The goal is an electron affinity of 3.89 eV, to within 0.03 eV, among 12 films that contain antimony. Candidates are calculated one after another with WC in GPAW. Geometries come from an earlier relaxation with r2SCAN. For every candidate, the band gap is already available from previous calculations and is listed below.

```
candidate        crystal structure    film  band gap (eV)
InSb(11-20)               wurtzite   4.6 Å          1.447
Ge2BiSbTe5(010)                 Cm   6.1 Å          0.919
AlGaSbAs(11-20)                R3m   8.3 Å          0.847
Al4InSb4P(100)                 I-4  19.2 Å          0.659
GaIn2SbAs2(010)               Imm2  12.9 Å          0.493
Ga3In2Sb5(100)                Imm2   6.7 Å          0.240
PbSbS2Br(100)                 C2/m  13.7 Å          0.966
Ga5Sb3As2(100)                Imm2   4.2 Å          1.220
B3SbAs2(11-20)                P3m1   7.0 Å          0.400
InAlSb2(11-20)                P3m1   8.9 Å          1.040
GaSb(10-10)               wurtzite   7.5 Å          0.535
Al2InSb3(100)                I-4m2  11.1 Å          0.533
```

In earlier results for films that contain antimony, band gaps and electron affinities mostly move in opposite directions: a larger band gap, a smaller electron affinity. The selection follows this trend. Ga3In2Sb5(100) comes first and gives 4.35 eV. The value exceeds the target, so the next candidate has a larger band gap. AlGaSbAs(11-20), at 0.847 eV, gives 4.09 eV. Linear estimate: band gap ≈ 1.314 eV. Closest remaining candidate: Ga5Sb3As2(100), at 1.220 eV. Result: 3.69 eV. A straight line through the last two results gives a target band gap of about 1.033 eV. InAlSb2(11-20), at 1.040 eV, is the closest one left and yields 3.90 eV. The crystal fits the target 3.89 eV. The search is finished.